**Adjusting strain along [1-100] under uniaxial stress to reach a target volume per atom for MgCd2Hg3Se6 (P3m1)**

Goal: a volume per atom of 28.307 Å³ for MgCd2Hg3Se6 (P3m1), within 0.010 Å³, by adjusting the strain along [1-100] under uniaxial stress. All runs use PBEsol in GPAW. The workflow only runs at a fixed set of settings, so I can choose among 0, +1, +2 and +3 % and no other values.

My first run is at +2 % and gives 28.351 Å³. At this point the result was too high. It is known that stretching a crystal usually gives it more volume, so the next run used 0 % and gave 28.218 Å³.

From the last two runs, a linear estimate gives roughly +1.3 %. I use +1 %, as close as the settings allow, and get 28.281 Å³. No setting meets the target. Settings +1 % and +2 % are neighbours, and 28.307 Å³ falls between their results, yet both miss by more than the tolerance. I report +1 % as the closest, at 28.281 Å³, and note that linear interpolation puts the target near +1.4 %.